### Sc3In2N5 (R-3m): setting the strain normal to the plane by means of biaxial strain in the (0001) plane

The question addressed here is which biaxial strain in the (0001) plane gives Sc3In2N5 (R-3m) a strain normal to the plane of 0.8 %, with a tolerance of 0.2 %. The answer is obtained from CHGNet 0.3.0 calculations in the chgnet package. Runs can be carried out at -1.6, -0.8, +0.8 and +1.6 % only.

An initial calculation at +0.8 % yields -0.7 %. At this stage the result is too low. It is known that a crystal that is stretched in a plane usually gets thinner across it. The search therefore moves to -0.8 %, where the calculated value is 0.8 %. This result is within the tolerance, and the search ends after two runs.